Out of 12 crystals of space group Cmc2_1, I wanted one whose band gap came to 3.46 eV within 0.10 eV. I ran PBE calculations in VASP, one candidate after another. For each candidate, the formation energy from earlier calculations is shown in the table.

```
candidate  formation energy (eV/atom)
TaGaO4                          -2.26
Cd3Se2S                         -0.62
Si2P2O                          -0.80
TaTlO4                          -1.91
MgGeO2                          -1.72
Na2SiO3                         -2.36
ScTaO4                          -3.08
GeSnTe4                         -0.06
NaSi2N3                         -1.03
Ti2SN2                          -1.26
Si5Ge                            0.10
TaInO4                          -2.24
```

For crystals of space group Cmc2_1, a higher formation energy had mostly gone with a smaller band gap in earlier results. I chose candidates with that in mind.

First I calculated TaTlO4. Its band gap was 0.79 eV. Since the value was too low, I went for ScTaO4, with a lower formation energy of -3.08 eV/atom. It came out at 3.44 eV. Since that was close enough to 3.46 eV, this crystal was the one sought.